**Worked example: the biaxial strain in the (10-10) plane at which CdTe (wurtzite) reaches a given volume per atom**

Worked exercise: using PBEsol in CP2K 2026.2, determine the biaxial strain in the (10-10) plane for which the volume per atom of CdTe (wurtzite) equals 35.735 Å³ to within 0.060 Å³. Only the settings -1.6, -0.8, 0, +0.8 and +1.6 % can be computed. Intermediate values are not available.

A first calculation at 0 % yields 35.214 Å³. Our value is too low at this stage. Since stretching a crystal usually gives it more volume, the next setting to try is +1.6 %, and it gives 35.770 Å³.

That result is close enough to the target of 35.735 Å³, and the search ends after two runs. Interpolated between the runs, the setting for exactly 35.735 Å³ comes out at about +1.499 %.